Which of 13 films that contain indium has an ionisation energy of 4.817 eV, within 0.090 eV? We calculate the ionisation energy one candidate at a time with HSEsol in the unnamed plane-wave code. The crystal structures had been relaxed with PBE before these calculations. The candidates and their band gap, as found in earlier calculations, are these:

```
candidate           crystal structure                    film  band gap (eV)
InMo3Te3(0001)                 P6_3/m                   9.2 Å          0.452
GaIn2Sb2As(010)                    Cm                   9.0 Å          1.343
AlGa2In2As5(11-20)                R3m                   8.4 Å          1.665
ZnAlInO4(11-20)                   R3m                   8.2 Å          3.103
AlInO3(11-20)                     R3m                  11.5 Å          2.961
ScAlIn2N4(010)                     Cm                   5.2 Å          1.677
AlInCu2O4(11-20)                P-3m1                   6.2 Å          1.679
YScIn2N4(11-20)                     –   7 Å, Y at the surface          2.064
ScInN2(11-20)                       –  7 Å, Sc at the surface          2.272
GaInAs2(11-20)                    R3m                   8.4 Å          1.511
AlIn4Sb3As2(11-20)                R3m                   4.5 Å          1.843
InAs(110)                 zinc blende                  19.6 Å          0.720
Al2Ga2InSb5(11-20)                R3m                   8.9 Å          1.242
```

Among films that contain indium, a larger band gap has mostly gone with a higher ionisation energy in earlier results, and this guides which candidate we try.

Candidate one: ScInN2(11-20). Result: 5.266 eV. That result is too high, so a crystal with a smaller band gap comes next: AlIn4Sb3As2(11-20), whose band gap is 1.843 eV. It gives 5.421 eV. The result for AlIn4Sb3As2(11-20) moved away from the target, against the rule of thumb, so the band gap is not all that counts. The search goes on. To bring the value down, Al2Ga2InSb5(11-20) is chosen (band gap 1.242 eV, smaller). Result: 5.085 eV. The linear estimate from the last two results points to a band gap near 0.763 eV. The nearest remaining crystal is InAs(110) (0.720 eV), which gives 5.233 eV. With InAs(110), the value moved the wrong way despite the guide, which shows that the band gap does not decide everything. We carry on. We need a lower value, so we move to a smaller band gap. InMo3Te3(0001) has 0.452 eV and gives 4.831 eV. The result is close enough to 4.817 eV, so we have found the crystal we were after.